Target: a mean nearest-neighbour distance of 2.7166 Å for Pd (fcc), with a tolerance of 0.0020 Å. The setting to vary is the thickness of a film with (110) faces, and the calculations use MEAM in LAMMPS. We can only run the calculations at 5.5, 11, 16.4 and 21.9 Å.

First setting: 11 Å. Result: 2.6833 Å. This falls short of the target. A second run at 5.5 Å shows how the value responds, giving 2.6659 Å. Wrong direction. Going to the other side, at 16.4 Å, gives 2.7045 Å. The last step went the right way but not far enough, so we go further, to 21.9 Å. It gives 2.7158 Å. The result matches the target within the tolerance, so we stop here.